Among 9 crystals of 5 elements, a crystal is sought whose mean nearest-neighbour distance equals 2.867 Å to within 0.040 Å. Candidates are calculated one after the other with PBEsol in VASP 6.6.1.

The known mean atomic masses of the candidates are listed in the table below.

```
candidate      structure  mean atomic mass (u)
BaSrHfTiO6        P4/mmm                  54.7
BaSr2Sn4PbO12     P4/mmm                  59.3
Zr2HfSi2GeN8          Cm                  43.0
Li4SiPCN3           Amm2                  14.1
CrAgMoBiO8           I-4                  49.4
Cs2Pb2IBr2Cl3       Fmmm                 107.3
Zn3CdTe2SeS         Amm2                  84.3
BaSrZrSnO6        P4/mmm                  53.1
CdAg2SnTe2Se2       Fmm2                 107.5
```

The choice is guided by earlier results for crystals of 5 elements, in which those with a higher mean atomic mass mostly also have a larger mean nearest-neighbour distance. The first candidate is Li4SiPCN3, whose mean nearest-neighbour distance comes out as 1.718 Å. As the value falls short of the target, the next candidate is chosen with a higher mean atomic mass. This is Cs2Pb2IBr2Cl3 (107.3 u), which yields 3.118 Å. A straight line through the last two results puts the target at a mean atomic mass of about 90.6 u. Of those left, Zn3CdTe2SeS comes nearest (84.3 u), and it gives 2.477 Å. After three runs, no crystal satisfying the criterion has been found. The results obtained and the rule that directed the search indicate a mean atomic mass in the range from 84.3 u to 107.3 u for the wanted crystal. No candidate that has not yet been tried lies in this range. The nearest value recorded is 3.118 Å, for Cs2Pb2IBr2Cl3.